In this exercise I search 10 crystals that contain cobalt for a density of 9.577 g/cm³, within 0.100 g/cm³, calculating one candidate at a time with PBEsol in VASP 6.6.1. I list the known mean atomic mass for each candidate here.

```
candidate      structure  mean atomic mass (u)
Al5CoCu               Cm                  36.8
Co3NiSi2              Pm                  48.6
Fe3Co2Ni7           Pmm2                  58.0
YCo3Ir2           P6/mmm                 108.4
Al2Co5Cu3             Pm                  53.9
Co3PtGe4              Pm                  82.8
MnFeCo2Ni4          Pmm2                  57.9
In2Co3Ni            Amm2                  77.5
Al6Co2Ni2CuPt       Pmm2                  54.6
CoRuSi2Sb2           R3m                  76.6
```

Among crystals that contain cobalt, earlier results show that a higher mean atomic mass mostly comes with a higher density. So I use the mean atomic mass to decide which candidate to try. I start with Fe3Co2Ni7. The calculation gives 9.106 g/cm³. The result is below the target. I therefore choose CoRuSi2Sb2, with a higher mean atomic mass of 76.6 u, and get 7.429 g/cm³. The result for CoRuSi2Sb2 moved away from the target, against the rule of thumb, so mean atomic mass is not all that counts. I continue the search. I need a higher value, so I go to a crystal with a higher mean atomic mass. For YCo3Ir2, with 108.4 u, I get 12.223 g/cm³. The last two results, joined by a straight line, point to a mean atomic mass of about 90.8 u. I pick Co3PtGe4, the nearest remaining candidate with 82.8 u, which gives 10.126 g/cm³. A straight line through the last two results puts the target at a mean atomic mass of about 76.1 u. Of the candidates left, In2Co3Ni comes nearest (77.5 u), and it gives 9.598 g/cm³. It matches the target of 9.577 g/cm³ within the tolerance, so this is the crystal I was looking for.